**Selection by band gap among crystals of 5 elements**

The aim is to find which of 9 crystals of 5 elements has a band gap of 1.563 eV, within 0.100 eV. The band gap is calculated for one candidate at a time with PBEsol in the unnamed code.

Values of mean nearest-neighbour distance from earlier calculations are available for all candidates and are given below.

```
candidate        structure  mean nearest-neighbour distance (Å)
YSc3Al4In4N12         P3m1                               2.1708
CaMg2ZnCd2O6            Cm                               2.0230
ScAlInBP4               Cm                               2.2087
BaLiLaTeO6           F-43m                               2.1145
Al2InB3Sb3As3           Cm                               2.2849
Li2H6SeSO10             P1                               1.3262
Y3ScAl4In4N12         P3m1                               2.2020
ZrHfTa2NbC5           Imm2                               2.2339
Al3Ga2In4Sb3As6         Cm                               2.5419
```

Previous results for crystals of 5 elements show mean nearest-neighbour distance and band gap varying in opposite directions in most cases, those with a larger mean nearest-neighbour distance having a smaller band gap. This was used to direct the search. For the first candidate, BaLiLaTeO6, the band gap comes out as 3.306 eV. Since the result is too high, Al2InB3Sb3As3 is chosen next for its larger mean nearest-neighbour distance of 2.2849 Å. Its calculated value is 0.000 eV. From the last two results, a linear estimate gives a mean nearest-neighbour distance of roughly 2.2043 Å. The nearest remaining candidate, Y3ScAl4In4N12, has 2.2020 Å and gives 1.509 eV. Its value lies within the tolerance, and it is thus the crystal sought.